Locating a specified volume per atom among crystals of space group P-6m2 that contain sulfur

Candidates: 10 crystals of space group P-6m2 that contain sulfur. The volume per atom of each is calculated in turn with rev-vdW-DF2 in VASP until one reaches 18.54 Å³ within 0.30 Å³.

Known mean atomic mass for all candidates:

| candidate | mean atomic mass (u) |
|---|---|
| ZrMoTe2S2 | 84.42 |
| Mo2TeS3 | 69.28 |
| Ni2SeSO | 48.88 |
| WSO | 77.30 |
| WMo2S6 | 63.12 |
| FeSbTe2S2 | 82.82 |
| MnTeS | 71.53 |
| Fe2SeSO | 47.74 |
| NbTeS | 84.19 |
| MoTeS | 85.20 |

Earlier results for crystals of space group P-6m2 that contain sulfur show that a higher mean atomic mass mostly goes with a larger volume per atom. This guides the choice among crystals of space group P-6m2 that contain sulfur. First run: Fe2SeSO, giving 14.00 Å³. Since the value falls short of the target, WMo2S6 is chosen next for its higher mean atomic mass of 63.12 u. Result: 18.44 Å³. This crystal satisfies the requirement, so no further candidates are checked. Total: two runs.